A target volume per atom among crystals that contain zirconium

Using PBE in VASP, we go through 12 crystals that contain zirconium one at a time, looking for a volume per atom of 11.7 Å³ within 0.3 Å³. Each candidate's mean atomic mass is known in advance, and the table lists it.

| candidate | mean atomic mass (u) |
|---|---|
| KLaZr2O6 (I-42m) | 45.6 |
| Zr2TiN3 (P-3m1) | 45.4 |
| ZrHfS4 (Pmmn) | 66.3 |
| ZrSiC2 (P3m1) | 35.8 |
| ZrTaMn (Imma) | 109.0 |
| ZrTiCu2 (Pmma) | 66.5 |
| ZrSi4GeN8 (R3m) | 27.7 |
| ZrTiNbN3 (P3m1) | 45.7 |
| ZrHfTi2O8 (P-1) | 41.1 |
| ZrTa4C5 (Immm) | 87.5 |
| ZrHfTi2O8 (P-4m2) | 41.1 |
| ZrSiO4 (P-42_1m) | 30.6 |

The choice is guided by earlier results for crystals that contain zirconium, in which those with a higher mean atomic mass mostly have a larger volume per atom.

Our first calculation, for ZrSi4GeN8, gives 9.7 Å³.

The value is too low. Going to a higher mean atomic mass, the next candidate is ZrHfTi2O8 (P-1) at 41.1 u, giving 11.8 Å³.

Close enough to 11.7 Å³. This crystal is the one we were after.